We're looking among 12 films with (10-10) faces for one with an ionisation energy of 4.62 eV, to within 0.07 eV. We work through them one by one, using r2SCAN in VASP 6.6.1. Before any of this, the crystal structures were relaxed using PBE. Let's start from what we have: the band gap of every candidate, known from earlier calculations.

| candidate | crystal structure | film | band gap (eV) |
|---|---|---|---|
| CdS(10-10) | wurtzite | 14.6 Å | 1.748 |
| SiGe3(10-10) | P6_3mc | 10.4 Å, H-capped | 1.020 |
| AlIn2P3(10-10) | P-3m1 | 6.6 Å | 0.310 |
| MgTe(10-10) | P6_3mc | 12.0 Å | 2.428 |
| HfTa2O6(10-10) | P-3m1 | 6.3 Å | 0.193 |
| HfTiC2(10-10) | R-3m | 3.7 Å | 0.592 |
| ZnO(10-10) | wurtzite | 11.4 Å | 1.251 |
| ScAlN2(10-10) | R-3m | 5.3 Å | 0.979 |
| Al2GaB3P3N3(10-10) | P31m | 14.3 Å | 1.635 |
| CdTe(10-10) | wurtzite | 16.2 Å | 1.481 |
| PbS(10-10) | P6_3mc | 14.2 Å | 0.881 |
| Li3Al2GaO6(10-10) | P31m | 9.3 Å | 2.577 |

In films with (10-10) faces, the trend from earlier results is that the ionisation energy is mostly higher where the band gap is larger. We'll let that guide the choice. The first candidate is Li3Al2GaO6(10-10), which gives 6.19 eV. Since the result is above the target, we pick ScAlN2(10-10) with its smaller band gap of 0.979 eV. That gives 4.62 eV. So this is the crystal we were looking for.